The aim was to find the biaxial strain in the (001) plane for which LaAlO3 (cubic perovskite) has a mean nearest-neighbour distance of 2.030 Å, to a tolerance of 0.002 Å. Calculations were carried out with PBEsol in VASP. Runs are available at -2.25, -1.5, -0.75 and 0 % and at no other settings.

At 0 %, the initial run gave a value of 2.042 Å. It is known that stretching a crystal usually moves its atoms apart. With the current value too high, the search moved to −1.5 %, where the result was 2.021 Å.

A linear estimate based on the last two runs places the target near −0.86 %. We therefore calculated at −0.75 %, the closest available setting, and obtained 2.031 Å. The result is within the tolerance, and no further runs were needed. In total the search took three runs.